This memo records a search among 11 crystals of three elements for a density of 2.570 g/cm³ within 0.200 g/cm³, calculating one candidate at a time with r2SCAN+D3(BJ) in VASP. The table below gives the mean atomic mass of every candidate, which is known beforehand.

```
candidate        mean atomic mass (u)
Mo4Se5S3 (Cm)                      73
GaB2N3 (P-6m2)                     22
SnSeS (Cm)                         77
AlBP2 (P3m1)                       25
WMo3S12 (P4)                       54
WSeS (P3m1)                        98
Bi2S2O (P4/nmm)                   100
Ta3NbS8 (Imm2)                     74
W2SeS3 (Pmm2)                      90
WMo3S8 (Imm2)                      61
SiSeS (P2/m)                       46
```

For crystals of three elements, earlier results show that those with a higher mean atomic mass mostly have a higher density. The next candidate is chosen on this basis.

First run: Mo4Se5S3, giving 6.190 g/cm³. To bring the value down, a crystal with a lower mean atomic mass is taken: AlBP2, at 25 u. Its result is 2.629 g/cm³. This crystal is the one sought. The search is complete.